The task is to find a share of N replaced by C for ScAlGa2N4 (P-42m). At that share of N replaced by C, the lattice parameter c should be 4.5273 Å, within 0.0020 Å. Calculations with PBEsol in VASP 6.6.1 answer this. The settings at which a calculation may be performed are restricted to 0, 6.25, 12.5 and 25 %.

A first calculation at 0 % gives 4.5155 Å.

An end setting was tried first, and the value was too low. The remaining settings all lie on one side of it. Next comes 6.25 %, which gives 4.5280 Å.

The target is met within the tolerance. That ends the search after two runs.

Exactly 4.5273 Å lies at about 5.90 %. This follows from interpolating between the runs.